**Shear modulus across crystals that contain magnesium and choice of a crystal with the wanted value**

Calculations with PBEsol (VASP) were run on one candidate after the other to find which of 9 crystals that contain magnesium has a shear modulus of 56.56 GPa, with a tolerance of 1.00 GPa. From earlier calculations, the mean nearest-neighbour distance is already known for every candidate. These values are collected below.

| candidate | structure | mean nearest-neighbour distance (Å) |
|---|---|---|
| MgZnF4 | I4_1md | 2.000 |
| CaMg7Ge4 | P-43m | 2.779 |
| Mg3PCl3 | Pm-3m | 2.594 |
| MgSc2S4 | spinel | 2.474 |
| MgZnSnO4 | Imma | 2.010 |
| Mg3SiGe2N6 | P31m | 1.821 |
| MgSiS3 | Cc | 2.160 |
| MgNiBi | half-Heusler | 2.676 |
| Mg3Be | P6_3/mmc | 2.867 |

For crystals that contain magnesium, earlier results indicate that the shear modulus is mostly lower where the mean nearest-neighbour distance is larger. This relation was used to choose candidates. The search opens with MgSc2S4, whose shear modulus comes out at 24.67 GPa. Since the value falls short, a candidate with a smaller mean nearest-neighbour distance comes next. That is Mg3SiGe2N6 (1.821 Å), which gives 75.18 GPa. Joining the last two results by a straight line gives an estimated mean nearest-neighbour distance of about 2.062 Å, and MgZnSnO4, with 2.010 Å, is the closest candidate left. Its result is 56.70 GPa. This crystal is therefore the one sought, and the search ends here.